Among 10 crystals that contain gallium, the one with a volume per atom of 22.1 Å³, within 0.5 Å³, is sought. The volume per atom is calculated for one candidate at a time, with PBEsol in VASP 6.6.1. The mean atomic mass of each candidate is available beforehand. It is shown here.

| candidate | mean atomic mass (u) |
|---|---|
| Al2GaIn3Sb6 (C2) | 99.9 |
| NbGaNi2 (Heusler) | 70.0 |
| GaRu (CsCl type) | 85.4 |
| GaW3C (Pm-3m) | 126.7 |
| AlGaCu (Pmmm) | 53.4 |
| Ga3InB2P6 (P3m1) | 44.3 |
| GaB5P6 (P31m) | 25.8 |
| Ga2InSbP2 (Imm2) | 73.0 |
| Zn2AlGa2InO8 (C2/m) | 38.6 |
| GaInAu2S4 (I-42m) | 88.3 |

Among crystals that contain gallium, a higher mean atomic mass has mostly been found together with a larger volume per atom. The choice of candidates is guided by this.

The first candidate is GaB5P6. Its volume per atom comes out as 12.7 Å³. This is too low. So a crystal with a higher mean atomic mass is taken next: NbGaNi2, with 70.0 u. It gives 12.9 Å³. Too low a value is found. Next comes Al2GaIn3Sb6, whose mean atomic mass is higher, at 99.9 u. The result is 31.7 Å³. The target is placed at a mean atomic mass of about 84.6 u by a straight line. The nearest candidate left is GaRu, with 85.4 u. It gives 13.4 Å³. By a linear estimate, a mean atomic mass of about 92.3 u is needed. The closest remaining candidate is GaInAu2S4 (88.3 u). The result is 22.1 Å³. This crystal meets the requirement. The search is finished after five runs.